The task is to find the share of In replaced by Ga at which In5Sb2As3 (Cm) has a lattice parameter b of 4.33 Å, within 0.01 Å, using PBE in VASP. Calculations are available only at 0, 20, 60, 80 and 100 %.

A first run at 80 % yields 4.26 Å. Too low, but a single run gives no direction. A second run at 20 % gives 4.44 Å. Through the last two results, a straight line meets the target at about 57 %, so the next run is at 60 %. It gives 4.33 Å. The search therefore ends, since the result is within the tolerance.